The search covers 12 crystals that contain gallium. Its aim is a Debye temperature of 308.52 K, within 20.00 K. Each step is one calculation with PBEsol in the unnamed code.

The mean atomic mass of each candidate is already known. The table lists it.

```
candidate    structure  mean atomic mass (u)
Ga3CuAs2Se2      P-4m2                    73
Ga3In3Sb5As         Cm                   103
GaIn2Bi3          Imm2                   154
Ga5AsP4            I-4                    55
Mg2GaAgS4        I-42m                    44
Sc2GaN3         P4/mmm                    34
GaIn3N4            R3m                    59
AlGaIn2Se6          R3                    80
ZnAlGaO4          Imma                    32
Ba2TaGaO6        Fm-3m                    62
Al2Ga4PN5           C2                    36
AlGaCu2O4         P2/c                    36
```

The choice of candidate follows a rule for crystals that contain gallium. In earlier results, a higher mean atomic mass mostly came with a lower Debye temperature. The calculation for ZnAlGaO4 comes first. Its Debye temperature is 638.17 K. The value is too high. The search moves to a higher mean atomic mass. For Ga3In3Sb5As, with 103 u, the result is 224.29 K. The last two results, joined by a straight line, suggest a mean atomic mass of about 89 u. Among those left, AlGaIn2Se6 (80 u) is closest, and it gives 228.49 K. The value is too low. The search moves to a lower mean atomic mass. For Ba2TaGaO6, with 62 u, the result is 477.18 K. If the last two results are joined by a straight line, the target corresponds to a mean atomic mass of roughly 74 u. Among those not yet calculated, Ga3CuAs2Se2 (73 u) is nearest, and the result is 298.57 K. The candidate Ga3CuAs2Se2 meets the target with 298.57 K. The search took five runs.